For Zn3CdSe2S2 (P3m1), the aim is to find the pressure at which the band gap comes to 0.81 eV within 0.01 eV. Calculations with PBE, carried out in the unnamed plane-wave code, settle the matter. Runs are possible at no settings other than 0, 2, 4, 6 and 8 GPa, so the question can be answered only to within the spacing of this set.

At 4 GPa, the starting point, the result is 0.85 eV.
Being too high, this calls for a change of setting, but its direction cannot be told from one run. A second run at 2 GPa gives 0.79 eV.
Between 2 GPa and 4 GPa there is no further setting to try, and neither of them brings the result within the tolerance of the target. The closest approach is that of 2 GPa, which gives 0.79 eV. If the result varied linearly between the two, it would reach 0.81 eV at about 2.7 GPa.